Finding the strain along [0001] under uniaxial stress that gives YAl3O6 (R3) a target minimum direct gap

The question is at which strain along [0001] under uniaxial stress the minimum direct gap of YAl3O6 (R3) reaches 5.032 eV, within 0.020 eV. I answered it with LDA calculations in VASP. Only the following settings are available for the runs: -3.6, -2.4, -1.2 and 0 %.

Starting at -3.6 %, the run gives 4.792 eV. Since the opening run sat at an extreme of the available settings and fell short, there is only one direction left to go. The next choice is therefore -2.4 %, which gives 4.919 eV. Fitting a straight line to the last two runs suggests -1.3 %. The closest setting on offer is -1.2 %, and the result is 5.038 eV. That meets the target within the tolerance, and the search ends here.